Calculations with PBEsol in Quantum ESPRESSO 7.5 are carried out on 8 crystals that contain molybdenum, one at a time, to find one with a formation energy of -1.41 eV/atom, within 0.05 eV/atom. Each candidate is listed below together with its mean atomic mass, which is already known.

\begin{tabular}{lrr}
\hline
candidate & structure & mean atomic mass (u) \\
\hline
TiMoN2 & R-3m & 43 \\
TaWMo2N4 & Pmm2 & 77 \\
MoPbO3 & cubic perovskite & 70 \\
W2MoN3 & P-62c & 84 \\
CoRu3Mo3 & R3m & 93 \\
Ta2VMoO6 & R3 & 60 \\
HfNb2Mo2N5 & I4mm & 63 \\
VMoN2 & P-3m1 & 44 \\
\hline
\end{tabular}

Among crystals that contain molybdenum, a higher mean atomic mass has mostly been found together with a higher formation energy in earlier results, and the search is directed accordingly.

1. CoRu3Mo3 is taken as the first candidate. The calculated formation energy is 0.19 eV/atom.
2. Since the result exceeds the target, the next candidate should have a lower mean atomic mass. Ta2VMoO6, at 60 u, is selected and yields -2.19 eV/atom.
3. Fitting a straight line to the last two points gives a mean atomic mass of roughly 71 u for the target. Among the candidates left, MoPbO3, with 70 u, is closest. Its result is -1.63 eV/atom.
4. On a linear estimate from the last two results, the target corresponds to a mean atomic mass of about 74 u. The candidate nearest to this is TaWMo2N4, at 77 u, and the calculation gives -0.70 eV/atom.

The search ends without a match. Based on the results so far and the rule that guided the search, the wanted crystal should have a mean atomic mass between 70 u and 77 u, but none of the remaining candidates falls in that interval. After four runs, the closest result was that of MoPbO3, at -1.63 eV/atom.